We determine at what share of Cl replaced by I the volume per atom of LiCl (rock salt) comes to 25.37 Å³ within a tolerance of 0.50 Å³. The calculations are carried out with PBE in VASP 6.6.1. Runs are available at 0, 25, 50, 75 and 100 % and at no other setting.

The search opens with a run at 25 %, which gives 20.06 Å³. Since the value is too low and a single point cannot indicate which way to proceed, a second run at 0 % follows. It gives 17.06 Å³. A straight line through the last two runs reaches the target at about 69 %. The nearest available setting is 75 %, and there the calculation gives 25.15 Å³. This lies within the tolerance around the target of 25.37 Å³, so the search ends here after three runs.